Among 14 crystals of space group R3m, we look for a volume per atom of 27.823 Å³, within 0.800 Å³. Calculations with PBE in GPAW handle one candidate at a time. We already know the mean atomic mass of all candidates. Here it is:

```
candidate  mean atomic mass (u)
TiTaSiC                    67.2
ZnSnN2                     53.0
MgSiSb2                    74.0
GaBSb2                     81.0
RbAgIBr                   100.0
Si6SnC                     37.4
Si2GeN4                    26.4
InAuTe2                   141.7
LiAgIBr                    80.4
MgIrSb2                   115.0
HfTaSiC                    99.9
BaTiO3                     46.6
ZrTaSiC                    78.1
CdHgSeS                   106.0
```

Among crystals of space group R3m, a higher mean atomic mass usually goes with a larger volume per atom. The search uses this as a guide.

1. First up is HfTaSiC, with a result of 14.898 Å³.
2. The result is too low. The next pick is InAuTe2, with a higher mean atomic mass of 141.7 u. It returns 34.568 Å³.
3. The last two results define a straight line. It reaches the target at a mean atomic mass of roughly 127.4 u. MgIrSb2, at 115.0 u, is the nearest candidate left, and it gives 29.595 Å³.
4. Following a straight line through the last two points leads to a mean atomic mass of about 105.5 u. Among the remaining crystals, CdHgSeS is closest, at 106.0 u. It yields 28.274 Å³.

The result falls within the tolerance. This is the crystal the search set out to find.